Target minimum direct gap in crystals that contain nitrogen

We search 12 crystals that contain nitrogen for a minimum direct gap of 2.1 eV, within 0.1 eV. One candidate is calculated at a time, with PBE+D3 in CP2K. Below is the mean nearest-neighbour distance for each candidate. These values come from earlier calculations.

```
candidate    structure  mean nearest-neighbour distance (Å)
Li7Au2N3          R-3m                                2.026
Si3Ge3N8           P-6                                1.772
GaAlN2            P3m1                                1.913
AlNO4              I-4                                1.452
Ge2N2O            Imm2                                1.805
GaN        zinc blende                                1.967
InAlN2             R3m                                1.982
MgGeN2          Pna2_1                                1.930
MgAl2N2           R-3m                                2.008
LaCuNCl            R3m                                2.054
AlB3N4            Imm2                                1.501
Ca2NF            P-3m1                                2.453
```

In earlier results for crystals that contain nitrogen, the mean nearest-neighbour distance and the minimum direct gap mostly move in opposite directions. A larger mean nearest-neighbour distance points to a smaller minimum direct gap. This guides the search.

The first candidate is AlNO4. Its minimum direct gap comes out as 6.3 eV. Too high. We pick a candidate with a larger mean nearest-neighbour distance, LaCuNCl (2.054 Å). The result is 2.3 eV. The result is above the target. Next is Ca2NF, whose mean nearest-neighbour distance is larger, at 2.453 Å. It gives 1.7 eV. The search ends without a match. Based on the results so far and the search rule, the wanted crystal should have a mean nearest-neighbour distance between 2.054 Å and 2.453 Å. No untried candidate has a mean nearest-neighbour distance in that range. The closest result was for LaCuNCl, with 2.3 eV.